## Strain along [0001] under uniaxial stress as a means of adjusting the electronic permittivity of Ca2HN (P-3m1)

Calculations with PBEsol in Quantum ESPRESSO were used to find the strain along [0001] under uniaxial stress at which Ca2HN (P-3m1) has an electronic permittivity of 5.690, within 0.008. Only the settings -3, -2, -1 and 0 % can be computed.

A first calculation at 0 % yielded 5.577. Starting at the limit of the range, the first run gave too low a value. The remaining settings all lie on one side of it. Of these, -1 % comes next. Its run gives 5.630. A straight line through the last two runs reaches the target at about -2.1 %. The nearest available setting is -2 %, which gave 5.687. This lies within the tolerance of the target value. No further runs are needed.